We seek the strain along [1-100] under uniaxial stress at which Al4C3 (R-3m) attains a volume per atom of 11.234 Å³, within 0.010 Å³, using r2SCAN calculations in VASP. Calculations are, however, available only at -4.5, -3, -1.5 and 0 %, so the answer must be drawn from these settings alone.

The calculation at 0 % returns 11.428 Å³. Because stretching a crystal usually gives it more volume, a value that is too high indicates which side of the range to explore. The next run, at -3 %, yields 11.233 Å³. As this is within the tolerance of the target, the search is complete, having required two runs in all.